Which of 10 films that contain aluminium has a work function of 4.233 eV, within 0.030 eV? I calculated the work function for one candidate at a time, using PBE+D3(BJ) in CP2K. For each candidate, the mean nearest-neighbour distance is known from previous calculations:

\begin{tabular}{lrrr}
\hline
candidate & crystal structure & film & mean nearest-neighbour distance (Å) \\
\hline
La2Al3In3(0001) & – & 9 Å, In at the surface & 2.9639 \\
AlGaBiAs(11-20) & R3m & 6.5 Å & 2.5488 \\
Al3InCu(001) & – & 12 Å, In at the surface & 2.6599 \\
Al3CuAg(11-20) & P3m1 & 4.2 Å & 2.5515 \\
Al3CuSn(001) & – & 12 Å, Sn at the surface & 2.6876 \\
LaAl3(0001) & – & 9 Å, Al at the surface & 2.8588 \\
Al4Cu(001) & – & 12 Å, Al at the surface & 2.6301 \\
AlCu(001) & – & 7 Å, Al at the surface & 2.5296 \\
GaAlSb2(11-20) & R3m & 6.6 Å & 2.6719 \\
Al3Ag(010) & C2/m & 7.4 Å & 2.7485 \\
\hline
\end{tabular}

Earlier results for films that contain aluminium show that those with a larger mean nearest-neighbour distance mostly have a smaller work function. I used this to choose the candidates.

First candidate: GaAlSb2(11-20), giving 4.663 eV. Since the value is too high, the next choice is LaAl3(0001), whose mean nearest-neighbour distance is larger at 2.8588 Å. The result is 3.251 eV. A linear estimate through the last two results puts the mean nearest-neighbour distance at about 2.7288 Å. The nearest remaining crystal, Al3Ag(010) at 2.7485 Å, gives 4.220 eV. This is the crystal in question. The search is finished after three runs.